Finding the pressure that gives Mg2TiO4 (spinel) a chosen lattice parameter a

Here the task is to find the pressure that brings the lattice parameter a of Mg2TiO4 (spinel) to 8.3669 Å, with a tolerance of 0.0080 Å. The runs are done with PBE in VASP. My calculations are limited to the following settings: 0, 2.5, 5, 7.5 and 10 GPa.

My first calculation is at 0 GPa. It gives 8.4570 Å.

The value so far is too high. Since pressure usually shortens the lattice parameters, I move to 5 GPa, which gives 8.3713 Å.

This is near enough to 8.3669 Å, and the search is finished.